# Picking one of the crystals of four elements by its formation energy

The question: which of 13 crystals of four elements has a formation energy of -0.536 eV/atom, within 0.100 eV/atom? The formation energy is calculated with r2SCAN+rVV10 in VASP 6.6.1, one candidate at a time. Previous calculations already give one property for each candidate. That property is the volume per atom. The table shows it.

| candidate | structure | volume per atom (Å³) |
|---|---|---|
| NbWSe2S2 | Pm | 20.11 |
| ZrTa3Al2C2 | P3m1 | 14.87 |
| InGeSbTe4 | R3m | 30.42 |
| Mg2ZrSiO6 | R3 | 9.82 |
| YSc4GaN6 | Cm | 11.72 |
| Mo2Te2SeS | P-6m2 | 22.32 |
| GeBi3SbS7 | P3m1 | 24.64 |
| ReW2MoS8 | Pmm2 | 18.06 |
| TaNb2MoC2 | P3m1 | 13.64 |
| LaYAl2O6 | P-3m1 | 12.52 |
| Ga2In3Sb4As | R3m | 30.94 |
| Al2Ga2PN3 | Cm | 12.91 |
| Al3B3Sb2N4 | P3m1 | 12.42 |

We know something from earlier results. In crystals of four elements, the formation energy is mostly higher when the volume per atom is larger. The search uses this. The first candidate is ReW2MoS8. Its formation energy comes out as -0.855 eV/atom. Below the target, so we move to a larger volume per atom. NbWSe2S2 (20.11 Å³) yields -0.944 eV/atom. The result for NbWSe2S2 moved away from the target, against the rule of thumb. So the volume per atom is not all that counts. The search continues. We are below the target. We pick a crystal with a larger volume per atom. That is Mo2Te2SeS, with 22.32 Å³, and it gives -0.544 eV/atom. This is the crystal we wanted. No further candidates are needed.